To determine the strain along [0001] under uniaxial stress at which GaBP2 (P3m1) attains a maximum zone-centre phonon frequency without LO shift of 700.5 cm⁻¹, within 2.0 cm⁻¹, a series of PBE calculations was carried out in VASP 6.6.1. Calculations are available only at -2, -1, 0, +1 and +2 %, so the search is confined to these settings.

The first calculation, at 0 %, gives 695.6 cm⁻¹.

To learn how the value responds, a second run at −1 % follows the first, too low, result. It gives 708.1 cm⁻¹. Although the target of 700.5 cm⁻¹ lies between the values obtained at the neighbouring settings −1 % and 0 %, neither value is within the tolerance, so the search found no setting. The nearest result, 695.6 cm⁻¹, belongs to 0 %, and interpolating along a straight line gives about −0.4 % as the point where the target would be reached.